The strain along [100] under uniaxial stress at which the volume per atom of CaHfCd6 (P4/mmm) reaches 21.51 Å³, within 0.02 Å³, is sought by calculations with PBEsol in VASP 6.6.1. No settings other than -1.6, -0.8, 0, +0.8 and +1.6 % can be used for runs.

The first run, at 0 %, gives 21.70 Å³. The value obtained so far is too high. Since stretching a crystal usually gives it more volume, −0.8 % was run next, and 21.61 Å³ was obtained. A straight-line estimate through the last two points gives about −1.69 %. The nearest available setting is −1.6 %, and it yields 21.52 Å³. The search is concluded after three runs. The setting −1.6 % gives 21.52 Å³, which meets the target of 21.51 Å³.